Matching a wanted band gap within a set of crystals that contain phosphorus

This brief records a search among 10 crystals that contain phosphorus for a band gap of 1.274 eV (tolerance 0.050 eV). Each candidate is calculated in turn with VASP at the SCAN level. The crystal structures had been relaxed beforehand with r2SCAN. Known values of mean atomic mass for the candidates are listed in the following table.

| candidate | mean atomic mass (u) |
|---|---|
| Mo3As2P (R32) | 78 |
| K4CdAsP (R3m) | 54 |
| Al3GaAsP3 (Pmm2) | 40 |
| ZrRuP (Pnma) | 74 |
| Al2GaInSbP3 (P1) | 57 |
| ScP2S4Br (P4/mmm) | 39 |
| Mo3AsP2 (R32) | 71 |
| Ga2AsP (Pm) | 61 |
| Al2GaIn5Sb2P6 (Fmm2) | 70 |
| MoP (WC type) | 63 |

For crystals that contain phosphorus, previous results indicate that the band gap is mostly smaller where the mean atomic mass is higher. The choice of candidates is guided accordingly.

Al2GaIn5Sb2P6 is calculated first. Its band gap is 0.563 eV.

The result is too low, so a crystal with a lower mean atomic mass is taken next: Al2GaInSbP3, with a mean atomic mass of 57 u. It gives 0.962 eV.

Being too low, the last result points to a lower mean atomic mass. K4CdAsP, with 54 u, is calculated next and gives 1.034 eV.

On a linear estimate from the last two results, a mean atomic mass of roughly 44 u is required. The nearest remaining candidate is Al3GaAsP3, at 40 u, which yields 1.714 eV.

For the target of 1.274 eV, the mean atomic mass should lie between 40 u and 54 u, according to the results obtained and the rule applied throughout the search. No untried candidate falls within that window, and the search therefore ends here without a result. The closest value, 1.034 eV, was found for K4CdAsP.